For TaVC2 (R-3m), the biaxial strain in the (0001) plane required to bring the Fermi velocity to 4.78 ×10⁵ m/s, within 0.01 ×10⁵ m/s, was established by a series of PBE calculations with Quantum ESPRESSO. Only the settings -0.5, 0, +0.5 and +1 % could be sampled in the calculations.

A first run at -0.5 % gave 4.84 ×10⁵ m/s.

The first run sat at the edge of the available settings and exceeded the target. The search therefore moved inward to +0.5 %, where the result was 4.75 ×10⁵ m/s.

A linear estimate from the previous two runs suggests +0.17 %. Accordingly, 0 % was chosen as the nearest available setting, yielding 4.80 ×10⁵ m/s.

The search ends without a suitable setting. The target of 4.78 ×10⁵ m/s lies between the results for the neighbouring settings 0 % and +0.5 %, but neither of them is within the tolerance. The closest result, 4.80 ×10⁵ m/s, is obtained with 0 %. Linear interpolation between the two results places the target at approximately +0.20 %.